### Maximum zone-centre phonon frequency without LO shift as a selection criterion for crystals that contain tellurium

Problem: from 11 crystals that contain tellurium, find a crystal with a maximum zone-centre phonon frequency without LO shift of 163.04 cm⁻¹ (tolerance 3.00 cm⁻¹). The maximum zone-centre phonon frequency without LO shift is computed with CHGNet 0.3.0+D3(BJ) in the chgnet package for one candidate at a time. For each candidate, the table lists the mean nearest-neighbour distance obtained in earlier calculations.

```
candidate	mean nearest-neighbour distance (Å)
HgTe (zinc blende)	2.835
Al4Te2SeS (P3m1)	2.508
ZnTe (P6_3mc)	2.636
ZnCdTe2 (P3m1)	2.686
MgTe (zinc blende)	2.775
CdTe (zinc blende)	2.824
BiTeBr (Pnma)	3.051
GaTe (P-6m2)	2.547
BiSbTe3 (R3m)	3.057
Sb2Te3 (R-3m)	3.023
Cd2TeSe (P-4m2)	2.703
```

For crystals that contain tellurium, earlier results suggest that a larger mean nearest-neighbour distance usually comes with a lower maximum zone-centre phonon frequency without LO shift, so the choice follows that trend.

First, BiTeBr is calculated, with a maximum zone-centre phonon frequency without LO shift of 116.58 cm⁻¹.

A candidate with a smaller mean nearest-neighbour distance should bring the value up. The next one is Sb2Te3, whose mean nearest-neighbour distance is 3.023 Å, and it gives 124.00 cm⁻¹.

This is too low, so a crystal with a smaller mean nearest-neighbour distance is taken next: HgTe, with 2.835 Å. It gives 70.96 cm⁻¹.

The result for HgTe departs from the expected trend and takes the value away from the target, so the mean nearest-neighbour distance cannot be all that matters. The search continues. A candidate with a smaller mean nearest-neighbour distance should bring the value up. The next one is ZnTe, whose mean nearest-neighbour distance is 2.636 Å, and it gives 163.62 cm⁻¹.

The search ends here after four runs: this crystal meets the target.